Task: tune the biaxial strain in the (10-10) plane until YB2 (P6/mmm) has an electron mean free path at 300 K of 9.88 nm, within 0.07 nm. All runs are PBEsol in the unnamed code. The available settings are limited to -1.5, -0.75, 0, +0.75 and +1.5 %, and the answer must be sought among these.

Starting point +1.5 %, result 9.30 nm. Since the first run already used an extreme setting and its value was too low, the search can only move one way. +0.75 % is next and gives 9.70 nm. The last step helped but didn't reach the target. Next, -0.75 %, with 10.33 nm. Going by a linear estimate, about +0.32 %. The nearest setting is 0 %, giving 10.04 nm. Neither 0 % nor +0.75 % gets within the tolerance of the target, although 9.88 nm lies between their results and the two settings are neighbours. The nearer one is 0 %, with 10.04 nm. A straight line through both results crosses 9.88 nm at about +0.35 %.